**Searching over the pressure for a wanted mean nearest-neighbour distance of CoMo2 (fluorite)**

We look for the pressure at which CoMo2 (fluorite) has a mean nearest-neighbour distance of 2.405 Å. A result within 0.002 Å of this counts as a match. All runs use PBEsol in GPAW 26.7.0. We cannot choose any setting we like here. The only ones we can run are 0, 4, 8 and 16 GPa.

As a starting point we choose 0 GPa, and the calculation gives 2.456 Å. The value so far is too high. We know that pressure usually brings the atoms closer together, so the next setting should lie on the side this points to. We try 8 GPa, which gives 2.429 Å.

If we draw a straight line through the last two results, it meets the target at roughly 15.1 GPa. We take the closest available setting, 16 GPa, and get 2.406 Å. This is within the tolerance, so we stop. In total the search needed three runs.